The target was an effective hole mass of 0.24 mₑ, within 0.05 mₑ, among 9 crystals of four elements. Each candidate was calculated separately with r2SCAN in VASP 6.6.1. Structural relaxation had been carried out earlier with a different method, PBEsol. Earlier calculations had already given the band gap of every candidate. These values were as follows.

| candidate | band gap (eV) |
|---|---|
| InBPN (R3m) | 0.30 |
| AlGa2In2P5 (Cm) | 1.77 |
| Sc3Ga2InN6 (P2/m) | 1.68 |
| Ge4SnTe2S3 (R3m) | 0.33 |
| AlInSbP (P-4m2) | 0.55 |
| Rb2LuAgI6 (Fm-3m) | 2.71 |
| Ca3ZrTi2O9 (P-3m1) | 2.78 |
| Y2ScInN4 (P2/m) | 1.20 |
| AlCuW2O8 (C2/c) | 0.90 |

The choice of candidates followed earlier results for crystals of four elements, in which a larger band gap mostly came with a larger effective hole mass.

1. Y2ScInN4 was calculated first and gave 0.45 mₑ.
2. The value lay above the target. AlCuW2O8, with a smaller band gap of 0.90 eV, was calculated next and gave 2.70 mₑ.
3. With AlCuW2O8, the result went the wrong way despite the rule of thumb, which showed that the band gap alone did not settle the matter. The search was continued. Since the value was above the target, the search moved to a smaller band gap with InBPN, at 0.30 eV, which gave 0.25 mₑ.

This crystal met the tolerance, and the search stopped after three runs.